For GeSnSb2Te5 (Cm), we search for the share of Te replaced by Se that gives a volume per atom of 30.61 Å³, within 0.10 Å³. Each run uses MACE-MPA-0 in MACE. The workflow accepts only 0, 40, 60, 80 and 100 % as settings, so the answer has to come from this list.

We begin with 40 %, which gives 31.78 Å³.

This is too high, and one run does not show which way to go, so we try 80 % next. It gives 30.33 Å³.

We take 60 % next, as the target lies between the values at 40 % and 80 %. This run gives 30.61 Å³.

The result falls within the tolerance, and we stop after three runs.